For AlN (wurtzite), the task is to tune the shear strain between [0001] and [1-100] until the c-axis lattice thermal conductivity at 300 K is 306.35 W/(m K) to within 0.30 W/(m K). The calculations were done with r2SCAN in VASP 6.6.1. The calculations can only be done at 0, +0.75, +1.5 and +2.25 %. Any answer has to come from that set.

The first setting tried is +2.25 %, which gives 305.07 W/(m K). That first value was too low, and because it came from the setting at the edge of the range, there's just one direction left to try. +1.5 % came next and gave 306.26 W/(m K). That's within the tolerance, so the search is done.